# Searching crystals of space group P2_1/c for a given Young's modulus

Question: which of 10 crystals of space group P2_1/c has a Young's modulus of 86 GPa, within 6 GPa? The Young's modulus is calculated with SevenNet-0 in SevenNet, one candidate at a time. Each candidate's volume per atom, as found in earlier calculations, is given in the table.

| candidate | volume per atom (Å³) |
|---|---|
| Sr2HfNbO6 | 13.724 |
| TiTaO4 | 11.543 |
| HfS2 | 19.978 |
| CaMgTe4 | 32.842 |
| LuScAl2Se6 | 23.684 |
| Na2CuGe2O6 | 14.855 |
| Mg3N2O8 | 11.100 |
| HfO2 | 11.631 |
| NiPdGe2 | 15.134 |
| HfNbO4 | 12.555 |

The choice uses a trend from earlier results for crystals of space group P2_1/c: where the volume per atom is larger, the Young's modulus is mostly lower.

1. The search starts with Sr2HfNbO6, which gives 153 GPa.
2. Too high, so next a crystal with a larger volume per atom: HfS2, at 19.978 Å³. It gives 87 GPa.

This is the crystal sought, and the search stops here after two runs.